Which of 15 crystals that contain tellurium has a Debye temperature of 185 K, within 4 K? The Debye temperature is calculated for one candidate at a time with PET-MAD-S 1.6+D3(BJ) in UPET 0.3.1. The table lists the volume per atom of every candidate, taken from earlier calculations.

```
candidate,structure,volume per atom (Å³)
Zn2Cd4Te3S3,C2,27.3
CdCu4HgSn2Te8,Amm2,29.8
Zn2Cd4Te5S,P1,30.4
Hg4Te3Se,P-43m,33.4
Mg5Te4S,I-4m2,30.6
ZnCd3TeS3,R3m,25.6
Cd4HgTe4Se,Imm2,33.3
ZnTe,R3m,28.0
In2Ag2Te3Se,C2,31.8
BaLiTeF,P4/nmm,24.2
AlCuTe2,P3m1,27.1
CdTe,zinc blende,34.5
Mg6Te4SeS,C222,29.8
HgTe,P3_221,31.6
Mg5Hg2Te6Se,Imm2,32.4
```

For crystals that contain tellurium, previous results link a larger volume per atom to a lower Debye temperature in most cases, which informs the next choice. The first candidate is CdTe, with a calculated Debye temperature of 140 K. Too low. The next choice is HgTe, whose volume per atom is smaller at 31.6 Å³. It yields 128 K. HgTe does not follow the rule of thumb: its result moved away from the target. Other factors besides volume per atom play a part. To bring the value up, Zn2Cd4Te3S3 is taken next, with a smaller volume per atom of 27.3 Å³. It gives 201 K. From the last two points, a linear estimate points to a volume per atom of roughly 28.2 Å³. ZnTe, with 28.0 Å³, is the nearest candidate left. Its result is 224 K. Contrary to the rule of thumb, ZnTe is further from the target than the previous candidate. The volume per atom is not the only factor. To bring the value down, Zn2Cd4Te5S is taken next, with a larger volume per atom of 30.4 Å³. It gives 184 K. The target value 185 K is met by this crystal, and the search stops.